### Searching crystals that contain hydrogen for a target Fermi velocity

Using LDA in VASP, we calculate the Fermi velocity of candidates from a set of 13 crystals that contain hydrogen, one at a time, until one lies within 0.400 ×10⁵ m/s of 6.448 ×10⁵ m/s. For each candidate, the volume per atom is known from previous calculations:

```
candidate,structure,volume per atom (Å³)
GeH,P4_2/mmc,11.40
LuH2,fluorite,9.93
TiH2,fluorite,6.84
VH,rock salt,7.25
MoH,P4_2/mmc,9.14
Na2H,CdI2 type,19.30
ZrH2,fluorite,8.88
LaH2,fluorite,14.32
HfH2,I4/mmm,8.29
LaH,NiAs type,16.69
Pb2HN,R-3m,16.34
Hg2H,CdI2 type,16.47
TiH2,I4/mmm,6.81
```

We can use a trend from earlier results here. For crystals that contain hydrogen, those with a larger volume per atom mostly also have a higher Fermi velocity.

1. The search begins with GeH. Its Fermi velocity is 11.406 ×10⁵ m/s.
2. To bring the result down, we choose TiH2 (I4/mmm), whose volume per atom of 6.81 Å³ is smaller. Its result is 2.549 ×10⁵ m/s.
3. Fitting a straight line to the last two results gives a volume per atom of about 8.83 Å³. The best match left is ZrH2 (8.88 Å³), which comes out at 2.629 ×10⁵ m/s.
4. To bring the result up, we choose LuH2, whose volume per atom of 9.93 Å³ is larger. Its result is 7.104 ×10⁵ m/s.
5. From a straight line through the last two results, the target should sit at a volume per atom of about 9.78 Å³. MoH, with 9.14 Å³, is the nearest remaining candidate and gives 5.161 ×10⁵ m/s.

The search stops here with no hit. Judging from the results and the selection rule, the volume per atom of the wanted crystal should lie between 9.14 Å³ and 9.93 Å³, and no candidate left on the list has a volume per atom in that window. For reference, the nearest value came from LuH2: 7.104 ×10⁵ m/s.